For CdPbSeS (R3m), the mean nearest-neighbour distance depends on the thickness of a film with (11-20) faces. Runs with PET-MAD-S 1.6 in UPET 0.3.1 are used to find where it equals 2.5624 Å, within 0.0020 Å. Only the settings 4.2, 6.3, 8.5 and 10.6 Å can be computed.

The search starts at 10.6 Å, where the value is 2.5754 Å.

The opening run sat at one end of the range of settings. Its value is too high. This leaves only the settings on one side. The search continues with 6.3 Å, which yields 2.5625 Å. This meets the target of 2.5624 Å within the tolerance. The search stops after two runs.